### Hf5CuSn3 (P6_3/mcm): adjusting pressure to reach a target density

The aim is to find the pressure at which Hf5CuSn3 (P6_3/mcm) has a density of 12.242 g/cm³, to within 0.030 g/cm³. The runs use r2SCAN in the unnamed plane-wave code. We can only run the calculations at 0, 2, 4 and 8 GPa.

The search opens with a run at 0 GPa, which gives 11.887 g/cm³. The value so far is too low. Since pressure raises the density, we move to 2 GPa, which gives 12.070 g/cm³. The linear estimate from the last two runs puts the target near 3.9 GPa. We run at 4 GPa, the closest setting available, and get 12.246 g/cm³. The result matches the target within the tolerance, so we stop here.